Which of 13 crystals that contain nitrogen has an effective electron mass of 0.270 mₑ, within 0.020 mₑ? We calculate the effective electron mass for one candidate at a time with r2SCAN in GPAW. Each candidate's band gap, taken from earlier calculations:

| candidate | structure | band gap (eV) |
|---|---|---|
| CaZnIN | R3m | 0.7 |
| TaN | I4_1md | 0.8 |
| Al5InN6 | P4/mmm | 2.9 |
| KN3 | R-3m | 4.7 |
| Y2Sc3AlN6 | Cm | 0.7 |
| Sc2AlN3 | C2/m | 0.8 |
| AlCuNF | P3m1 | 1.0 |
| KTeCN | Pbcm | 3.2 |
| CaSnN2 | R-3m | 0.6 |
| HfSi3Ge2N8 | C2 | 2.6 |
| MgGeN2 | R-3m | 3.0 |
| Sc3Al2InN6 | C2 | 1.7 |
| Si3GeN4O2 | P1 | 4.9 |

A guide for crystals that contain nitrogen: when the band gap is larger, the effective electron mass is mostly larger. Earlier results show this.

The first calculation, for Sc3Al2InN6, gives an effective electron mass of 0.499 mₑ. The value is too high. Next comes CaSnN2, whose band gap is smaller, at 0.6 eV. It gives 0.276 mₑ. So this crystal is the one. The search took two runs.